My aim was to find the pressure for which the mean nearest-neighbour distance of BaCaZr2O6 (P4/mmm) comes to 2.216 Å with an accuracy of 0.001 Å. I did this with rigid-ion Morse in LAMMPS. Only 0, 2, 4 and 8 GPa could be used as settings in my runs.

My first run, at 4 GPa, gave 2.229 Å.

The value so far was too high. Since pressure usually brings the atoms closer together, I moved to 8 GPa, which gave 2.215 Å. Because this result is within the tolerance of the target, I did not need any further runs.